Search over biaxial strain in the (0001) plane for TaWMoN3 (R3): the in-plane stress should come to -10.454 GPa within 1.000 GPa. Calculations: PBE, VASP 6.6.1. Runs are limited to -1.5, -0.75, +0.75 and +1.5 %.

The first run, at +0.75 %, gives 4.870 GPa.

The value so far is too high. Since more stretching needs more tensile stress, the next setting is -1.5 %, which gives -10.704 GPa.

That is near enough to -10.454 GPa, so the search ends after two runs.

Exactly -10.454 GPa corresponds to about -1.464 %, by interpolation.